Our target is a volume per atom of 22.45 Å³ for ZnBeTeSe (P3m1), within 0.03 Å³. We vary the biaxial strain in the (0001) plane and calculate each setting with optB86b-vdW+U in VASP 6.6.1. We restrict the search to -1.5, -1, -0.5 and 0 %, since the setup allows runs at these settings only.

The first run, at 0 %, gives 22.61 Å³. The result so far is too high. Since stretching a crystal usually gives it more volume, the search moves to -0.5 %, which gives 22.44 Å³. This lies within the tolerance, and the search closes after two runs. If we interpolate between the runs, exactly 22.45 Å³ falls at about -0.471 %.